### Finding the biaxial strain in the (001) plane at which LiAl2Rh (Heusler) has the desired volume per atom

For LiAl2Rh (Heusler), the biaxial strain in the (001) plane is sought at which the volume per atom equals 13.64 Å³ to within 0.01 Å³. The calculations use PET-OMat-S in UPET. Only the settings -1, 0, +1 and +2 % are available for runs.

The initial run at +2 % gives a value of 13.88 Å³. As stretching a crystal usually gives it more volume, and the present result is too high, the setting 0 % lies on the appropriate side. Its run gives 13.70 Å³.

Drawing a straight line through the last two results places the target at about -0.7 %. The run is made at -1 %, the nearest setting, and gives 13.64 Å³. The result lies within the tolerance of the target value, so the search is complete after three runs.